Search over biaxial strain in the (100) plane for a prescribed mean nearest-neighbour distance of ZnCdCl4 (C2/m)

Using VASP with PBE+D3(BJ), we determined which biaxial strain in the (100) plane brings the mean nearest-neighbour distance of ZnCdCl4 (C2/m) to 2.5201 Å, allowing a deviation of 0.0010 Å. Runs are available at -1.2, 0, +1.2 and +2.4 % and at no other settings.

At 0 %, the calculated value is 2.5112 Å. The value obtained so far is too low. Since stretching a crystal usually moves its atoms apart, the next run was made at +2.4 %, which gives 2.5286 Å. A straight line through the last two runs reaches the target at about +1.2 %. The nearest available setting is +1.2 %, which gives 2.5195 Å. This meets the target within the tolerance, and the search is therefore complete.